## Finding the share of La replaced by Y that gives La (fcc) a chosen lattice parameter a

The goal is the share of La replaced by Y at which La (fcc) has a lattice parameter a of 4.98 Å, to within 0.01 Å. Each run uses PET-OMAD-S in UPET 0.3.1. The choice of setting is limited to 0, 25, 75 and 100 %.

Start at 75 %. This gives 5.04 Å.

The value is too high. One run cannot tell the direction. We try 100 % next and get 4.98 Å.

The target is 4.98 Å, and this result lies within the tolerance. We stop here.